# Adjusting pressure to reach a chosen density in La2VRuO6 (P4/mmm)

Aim: find the pressure at which the density of La2VRuO6 (P4/mmm) reaches 7.134 g/cm³, within 0.010 g/cm³. Calculations with SevenNet-l3i5 in SevenNet answer this. Calculations can be done at 0, 2.5, 5 and 7.5 GPa and at no other setting.

First run at 0 GPa. Result: 6.945 g/cm³. The value is too low. We know that pressure raises the density. So we move to 5 GPa. The result is 7.139 g/cm³.

This lies within the tolerance. The search is complete after two runs. Interpolation between the runs puts exactly 7.134 g/cm³ at about 4.87 GPa.